Screening crystals that contain bromine for a target density

Which of 8 crystals that contain bromine has a density of 3.879 g/cm³, within 0.070 g/cm³? To find out, we calculate the density of one candidate after another with WC in ABINIT 10.8.3.

Known values of the mean atomic mass for the candidates are collected in this table.

```
candidate	mean atomic mass (u)
KBr (rock salt)	59.5
CsBr2F (P4/mmm)	77.9
CsPbBr3 (cubic perovskite)	116.0
NaBr (rock salt)	51.4
Cs2PdBr6 (Fm-3m)	94.6
LiBr (wurtzite)	43.4
CsHgBr3 (cubic perovskite)	114.6
RbBr (rock salt)	82.7
```

In earlier results for crystals that contain bromine, crystals with a higher mean atomic mass were mostly found to have a higher density. This is taken into account when selecting the next candidate.

A first calculation, for KBr, yields 2.775 g/cm³. The result lies below the target. We therefore move to a higher mean atomic mass and calculate Cs2PdBr6 (94.6 u), which yields 4.747 g/cm³. From a linear estimate through the last two results, the target lies near a mean atomic mass of 79.2 u. The closest remaining candidate is CsBr2F, at 77.9 u, which gives 3.907 g/cm³. This crystal is the one sought, and the search ends with three runs in total.